Which of 10 crystals of space group R3m has a density of 7.536 g/cm³, within 0.200 g/cm³? We calculate the density for one candidate at a time, using SevenNet-l3i5 in SevenNet.

The mean atomic mass of every candidate is known beforehand and is shown below.

\begin{tabular}{lr}
\hline
candidate & mean atomic mass (u) \\
\hline
Zn5Se2S3 & 58 \\
Al4SbAs2P & 51 \\
AlCuO2 & 31 \\
PbZrO3 & 69 \\
GaAuSeS & 94 \\
Al4GaAs5 & 55 \\
Co2NiPtSi8 & 50 \\
GaAlSb2 & 85 \\
CdHgO2 & 86 \\
Mg2Zn2HgTe5 & 102 \\
\hline
\end{tabular}

In earlier results for crystals of space group R3m, crystals with a higher mean atomic mass mostly show a higher density. The choice of candidate follows this trend.

1. The search opens with Co2NiPtSi8, whose density turns out to be 6.046 g/cm³.
2. The value is below the target. We therefore choose PbZrO3, which has a higher mean atomic mass of 69 u, and obtain 7.513 g/cm³.

We are now within the tolerance, so this is the crystal the search was meant to find.